The aim is to identify, among 9 crystals of space group C2, one with a band gap of 3.959 eV within 0.200 eV, and to this end the candidates are calculated one at a time with revPBE in GPAW 26.7.0. The geometries were not relaxed anew here, but taken from an earlier relaxation with PBE.

The mean atomic mass of each candidate is already known and is listed in the table below.

| candidate | mean atomic mass (u) |
|---|---|
| Hg5Te3Se2 | 154.4 |
| GaInTeSe | 97.8 |
| HfSiO4 | 45.1 |
| Li2TaNbO6 | 38.4 |
| HfTiSi3Ge | 63.9 |
| TiSi2O6 | 22.2 |
| Ga6SbAs2P3 | 65.2 |
| GaHgTeSe | 119.2 |
| TiSiO4 | 23.3 |

Previous results for crystals of space group C2 suggest an opposing trend: where the mean atomic mass is higher, the band gap is mostly smaller, and the search draws on this.

The first candidate is Ga6SbAs2P3, and its band gap is calculated to be 0.624 eV. Because the value is below the target, TiSi2O6 is tried next, since its mean atomic mass of 22.2 u is lower. It returns 4.166 eV. The last two results, joined by a straight line, point to a mean atomic mass of about 24.7 u. The search therefore continues with TiSiO4, whose mean atomic mass of 23.3 u is the closest among those left, and obtains 3.853 eV. This crystal is therefore the one that was sought, and the search ends here.